The workflow varies the pressure for SnPbTeS (P4/mmm). It stops when the calculated volume per atom is within 0.09 Å³ of 30.77 Å³. All runs use optB88-vdW in CP2K 2026.2. Calculations are restricted to the settings 0, 1, 2 and 3 GPa.

At 0 GPa, the first run gives 31.52 Å³. The current value is too high. It is known that pressure lowers the volume per atom. The search therefore moves to 2 GPa, which gives 30.21 Å³. A straight line through the last two runs reaches the target at about 1.1 GPa. The nearest available setting is 1 GPa. The run at 1 GPa gives 30.83 Å³. This value lies within the tolerance. The search is complete after three runs.